### What pressure gives GaCuSe2 (chalcopyrite) the shortest interatomic distance we are after

At what pressure does the shortest interatomic distance of GaCuSe2 (chalcopyrite) reach 2.311 Å, to within 0.004 Å? Calculations with LDA in the unnamed code answer the question. The choice is limited, as the calculations can be carried out only at 0, 0.9, 2.1, 4.5 and 9 GPa.

The first run, at 0 GPa, gives 2.353 Å.

So far the value is too high. Since pressure usually brings the atoms closer together, the next setting to try is 0.9 GPa, which gives 2.343 Å.

If the last two results are joined by a straight line, the target lies at about 3.78 GPa. The nearest setting available, 4.5 GPa, gives 2.311 Å.

That is within the tolerance, so the search stops here.